The question here is which of 15 crystals of space group I4/mmm has a mean nearest-neighbour distance of 1.7101 Å, within 0.0500 Å. We calculate the mean nearest-neighbour distance one candidate at a time with r2SCAN+SOC in the unnamed code.

For every candidate we already know the mean atomic mass, listed below.

| candidate | mean atomic mass (u) |
|---|---|
| LaC2 | 54.31 |
| Y2Al5In | 53.44 |
| TiIn2 | 92.50 |
| W2MoN3 | 84.28 |
| BaAg2Ge2 | 99.67 |
| HfTa2C3 | 96.07 |
| TaW5Mo2 | 161.51 |
| Sr2TiO4 | 41.01 |
| ZrW2N3 | 83.49 |
| Li2BC2 | 9.74 |
| TiGa2 | 62.44 |
| ZrV3N4 | 37.51 |
| Hf6Ta | 178.84 |
| TiAl2 | 33.94 |
| YRu2P2 | 70.60 |

Earlier results give a useful rule for crystals of space group I4/mmm: where the mean atomic mass is higher, the mean nearest-neighbour distance is mostly larger as well. We let this guide the choice. We begin with Hf6Ta. The calculation gives 3.0996 Å. Too high. Sr2TiO4, whose mean atomic mass is 41.01 u, is lower in mean atomic mass and gives 2.1087 Å. The result exceeds the target, so a lower mean atomic mass is needed. Li2BC2 has 9.74 u and gives 1.7300 Å. That matches the target of 1.7101 Å, and we can stop after three runs.